# Searching among crystals of space group Amm2 that contain germanium for a wanted electron mean free path at 300 K

Our question: among 8 crystals of space group Amm2 that contain germanium, which one has an electron mean free path at 300 K of 9.6 nm, to within 1.0 nm? Each candidate is calculated separately with r2SCAN in the unnamed code.

From earlier calculations, we already know the Drude plasma energy of each candidate. They are listed here.

| candidate | Drude plasma energy (eV) |
|---|---|
| VWSi2Ge2 | 3.790 |
| W2Si3Ge | 2.646 |
| Mo2Si3Ge | 2.225 |
| V2Si3Ge | 4.837 |
| TaWSi2Ge2 | 4.452 |
| Ta2Si3Ge | 5.780 |
| La2SiGe | 3.142 |
| WMoSi2Ge2 | 2.344 |

A useful pattern from earlier results: among crystals of space group Amm2 that contain germanium, a higher Drude plasma energy mostly comes with a shorter electron mean free path at 300 K. We will use this as a guide.

Our first calculation is for TaWSi2Ge2, with a result of 13.2 nm. Too high. The next candidate should have a higher Drude plasma energy, so we take V2Si3Ge, at 4.837 eV, and get 10.2 nm. This crystal matches the target closely enough, and the search is complete.